The search is among 16 crystals of space group R3. The target is a maximum zone-centre phonon frequency without LO shift of 152.88 cm⁻¹, within 20.00 cm⁻¹. Calculations are made singly, with PET-OMat-S in UPET.

The volume per atom of each candidate is known from earlier calculations. The values are listed below.

```
candidate   volume per atom (Å³)
InAu4Sb                   20.807
Ga3In3WO12                11.801
LaFeRu2O6                 11.869
Zr3Nb3SnSb                20.568
Si6Ge7Sn                  22.868
Sc2FeNiO6                 10.994
AlGa5N6                   11.560
Li2TaNbS6                 20.005
NiCuSn2O6                 11.638
CoNi2TeO6                 10.856
Li2TaSbO6                 10.743
ScAl2RuO6                 10.038
Ni3RuSi4                  11.800
CrRu3Si4                  13.051
Ti2MnPbO6                 12.103
GdGa3O6                   11.211
```

For crystals of space group R3, earlier results indicate that a larger volume per atom mostly goes with a lower maximum zone-centre phonon frequency without LO shift. The candidates are chosen with this in mind.

For LaFeRu2O6, taken first, a maximum zone-centre phonon frequency without LO shift of 564.04 cm⁻¹ is found.

The result is too high. A larger volume per atom is therefore sought. InAu4Sb is chosen (20.807 Å³), and it gives 160.83 cm⁻¹.

This is the crystal that was looked for, and the search ends.